Suppose we need MgSc2C2 (P-6m2) with a strain normal to the plane of 0.23 %, within 0.03 %. Which biaxial strain in the (0001) plane achieves this? Calculations with revTPSS in VASP 6.6.1 will tell. Calculations are available only at the following settings: -1, -0.5, +0.5 and +1 %.

We begin at +1 % and obtain -0.28 %.

So far the result is too low. We know that a crystal that is stretched in a plane usually gets thinner across it. Following that, the next run uses +0.5 % and yields -0.14 %.

Drawing a straight line through the last two points gives an estimate of about -0.82 %. We run the nearest setting, -1 %, and get 0.25 %.

Since this result is within the tolerance of the target, no further run is needed.